# Search among crystals that contain selenium for a target density

The task is to find which of 9 crystals that contain selenium has a density of 5.4 g/cm³, within 0.1 g/cm³. The density is calculated for one candidate at a time with PBEsol in VASP. Known values of the mean atomic mass for all candidates are given in the following table.

| candidate | mean atomic mass (u) |
|---|---|
| Pb5Se3S2 (C2/m) | 134 |
| Cd5SeS4 (I-4m2) | 77 |
| Li2AlGaSe4 (I-4) | 53 |
| MgZnSe2 (Cm) | 62 |
| Cr3Fe2Se8 (R3m) | 69 |
| Cd3TeSe2 (P-3m1) | 104 |
| Mg3Zn3Se4S2 (P-4m2) | 54 |
| Mg2Zn2Te3Se (Fmm2) | 80 |
| Sr2Zr2Te3Se3 (Amm2) | 98 |

For crystals that contain selenium, earlier results indicate that a higher mean atomic mass mostly goes with a higher density. The next candidate is chosen on this basis.

For Pb5Se3S2, the first candidate, the calculated density is 8.1 g/cm³. The result exceeds the target. The next candidate has a lower mean atomic mass: Mg2Zn2Te3Se (80 u), which gives 4.6 g/cm³. A straight line through the last two results puts the target at a mean atomic mass of about 92 u. Of the remaining candidates, Sr2Zr2Te3Se3 comes nearest (98 u), and it gives 5.4 g/cm³. The crystal therefore matches the target, and no further candidates are needed.